Using MACE at the MACE-MPA-0 level, we search for the share of Ge replaced by Sn at which the formation energy of Ni2Pd4Ge3 (Amm2) equals -0.445 eV/atom within 0.005 eV/atom. Runs could be performed exclusively at 0, 33.3, 66.7 and 100 %, and no intermediate settings were considered.

At 66.7 %, the first result is -0.392 eV/atom. The value lies above the target. To establish the direction of change, a second run at 33.3 % is made, giving -0.445 eV/atom. The result agrees with the target of -0.445 eV/atom within the tolerance, which concludes the search.